This entry records a search over biaxial strain in the (001) plane for Cd5HgS6 (Cm). The target is a minimum direct gap of 0.94 eV, within 0.01 eV, and each run is an AM05 calculation in SIESTA 5.4.2. The geometries come from an earlier relaxation with PBEsol. The available runs cover 0, +0.5, +1 and +1.5 % and nothing in between.

Starting at +1.5 %, I obtain 0.86 eV. My first run used a setting at one end of the available range, and the value came out too low. That left only the settings on one side. I ran +1 % next, and it gave 0.90 eV.

From a straight line through the last two runs I expect the target near +0.50 %, so I go to +0.5 %, the closest available. The result is 0.94 eV. With 0.94 eV at +0.5 %, the target is met after three runs.